From a set of 16 crystals of space group P4/mmm, a crystal with a maximum zone-centre phonon frequency without LO shift of 232.46 cm⁻¹ is sought, with a tolerance of 10.00 cm⁻¹. The maximum zone-centre phonon frequency without LO shift is computed for one candidate at a time using PET-OMat-S in UPET.

Each candidate is listed below together with its mean atomic mass, which is already known.

| candidate | mean atomic mass (u) |
|---|---|
| PtW2Si5 | 88 |
| MnRu3 | 90 |
| V2AlFe3 | 49 |
| TaCrN2 | 65 |
| VCrN2 | 33 |
| CoMoSi2 | 53 |
| Al3Ni2Ag | 51 |
| MnCoPt6 | 161 |
| Ti2NbRu3 | 82 |
| PbSb | 164 |
| Mn3FePt12 | 160 |
| LaVZn2 | 80 |
| K2SnPbCl6 | 62 |
| La2ScTiO6 | 47 |
| TiAl5Cu | 35 |
| MnGa2Fe | 63 |

Previous calculations on crystals of space group P4/mmm show a tendency for the maximum zone-centre phonon frequency without LO shift to be lower when the mean atomic mass is higher. This tendency informs the choice of the next candidate.

The first calculation is carried out for Mn3FePt12 and yields a maximum zone-centre phonon frequency without LO shift of 201.97 cm⁻¹.

Being below the target, this result points to a crystal with a lower mean atomic mass. MnRu3, whose mean atomic mass is 90 u, gives 238.16 cm⁻¹.

This crystal is therefore the one sought, and the search ends after two runs.